Aim of this series: the pressure giving LaYGa2O6 (P4/mmm) a lattice parameter c of 3.79 Å within 0.01 Å, found from runs with PBE in Quantum ESPRESSO. Runs were possible only at 0, 3, 6 and 12 GPa.

A first calculation at 0 GPa gave 3.87 Å. Result too high. Because pressure usually shortens the lattice parameters, the search moved to 3 GPa, which returned 3.85 Å. A straight line through the last two runs reached the target at about 12.0 GPa. The nearest available setting was 12 GPa, which gave 3.79 Å. The run at 12 GPa gave 3.79 Å, which met the target of 3.79 Å. This took three runs.